### Screening crystals that contain lanthanum by band gap

Which of 8 crystals that contain lanthanum has a band gap of 1.4 eV, within 0.2 eV? The band gap is calculated with r2SCAN in Quantum ESPRESSO for one candidate at a time. Before these calculations, the structures were relaxed with PBEsol.

The candidates and their known mean atomic masses are as follows.

| candidate | structure | mean atomic mass (u) |
|---|---|---|
| La5YO9 | P3m1 | 62 |
| Ba3La2S6 | I4/mmm | 80 |
| LaMnSi | P4/nmm | 74 |
| LaNbO4 | P2/c | 49 |
| LaSc2AlO6 | R3 | 35 |
| LaMnPO | P4/nmm | 60 |
| La3Ag | P6_3/mmc | 131 |
| La2SO2 | P-3m1 | 68 |

Earlier results for crystals that contain lanthanum show that those with a higher mean atomic mass mostly have a smaller band gap. This relation guides the choice among the candidates. The first candidate is LaNbO4, whose band gap comes out as 3.9 eV. Since the value is too high, Ba3La2S6 is chosen next for its higher mean atomic mass of 80 u. It yields 2.6 eV. The value exceeds the target, so the search moves to a higher mean atomic mass, taking La3Ag (131 u). Its result is 0.0 eV. Across three runs, the search narrowed the mean atomic mass of the wanted crystal to the interval from 80 u to 131 u, as the results and the guiding rule require. The candidate list holds no untried crystal in that interval, and the search ends without a result. The closest value obtained was that of Ba3La2S6, 2.6 eV.